### Which of the crystals that contain oxygen has the net spin moment per atom we need

Goal: find, among 11 crystals that contain oxygen, a crystal whose net spin moment per atom is 0.38 μB give or take 0.02 μB. Method: PBEsol, code: VASP 6.6.1, one crystal per run. For each candidate, the density of states near the Fermi level is known from earlier calculations and is given in the following table.

| candidate | DOS within 0.2 eV of the Fermi level (states/eV per atom) |
|---|---|
| NbMnB2O6 (R-3) | 0.4 |
| MoO2 (I4_1/amd) | 0.5 |
| LaYFe2O6 (I-42m) | 0.6 |
| Y2AlRuO6 (P4/mmm) | 0.3 |
| LaV2PbO5 (P4/mmm) | 0.6 |
| SrNiO2 (Cmcm) | 0.4 |
| TiVO4 (R-3m) | 0.5 |
| FeHgPb2O4 (P4/mmm) | 0.3 |
| InFeO3 (R-3c) | 0.6 |
| TiFe2BiO6 (C2/m) | 0.5 |
| NbRuPb2O6 (I4/m) | 0.3 |

To pick candidates we lean on earlier results for crystals that contain oxygen: those with a higher density of states near the Fermi level mostly have a larger net spin moment per atom.

We begin with MoO2 and obtain 0.60 μB. To bring the value down we choose a lower density of states near the Fermi level: NbMnB2O6 has 0.4 states/eV per atom and gives 0.40 μB. That is close enough to 0.38 μB, and this crystal is the one we were after.